## Search among crystals that contain manganese for a given elastic constant C44

The search covers 11 crystals that contain manganese and looks for an elastic constant C44 of 65.05 GPa within 5.00 GPa. Each candidate is calculated in turn with MACE-MPA-0 in MACE. The table lists the volume per atom for each candidate, taken from earlier calculations.

| candidate | structure | volume per atom (Å³) |
|---|---|---|
| Mn2Cu2SbAs | P4mm | 16.11 |
| MnAlFe2 | Heusler | 11.63 |
| Mn2FeCo2 | I4/mmm | 10.85 |
| Ti2MnCN2 | P3m1 | 9.16 |
| Mn3Al5CdCu3 | P4mm | 13.62 |
| MnAlCdCu | P4mm | 14.97 |
| Ti2MnAl2FeNi2 | P-4m2 | 12.41 |
| MgMnSe2 | R3m | 26.77 |
| MnFeGe4 | I422 | 15.04 |
| MnCoNi6 | P4/mmm | 11.22 |
| Mn2CdSnO6 | R3 | 12.02 |

For crystals that contain manganese, the elastic constant C44 is mostly lower where the volume per atom is larger, according to earlier results. The next candidate is chosen on this basis.

The search starts with Mn3Al5CdCu3, whose elastic constant C44 comes out as 82.90 GPa.

Next, with a larger volume per atom: MnFeGe4 (15.04 Å³), giving 30.59 GPa.

A straight line through the last two results puts the target at a volume per atom of about 14.10 Å³. Of the remaining candidates, MnAlCdCu comes nearest (14.97 Å³) and gives 68.28 GPa.

The search stops here, since this crystal matches 65.05 GPa.